**The density of states near the Fermi level of TiSiN (I4_1md) as a function of biaxial strain in the (001) plane**

We seek the biaxial strain in the (001) plane for which the calculated density of states near the Fermi level of TiSiN (I4_1md) equals 0.626 states/eV per atom within 0.009 states/eV per atom. All runs use PBE in VASP. The admissible settings are -0.8, 0, +0.8 and +1.6 %, and no values between them are computed.

We begin at +1.6 %, which yields 0.538 states/eV per atom. An extreme setting was used first, and the value it produced is below the target. Because no setting lies further out, the search proceeds inward to 0 %, which gives 0.632 states/eV per atom. This is within the tolerance, so the search ends. By interpolation between the runs, the exact target of 0.626 states/eV per atom would lie at about +0.102 %.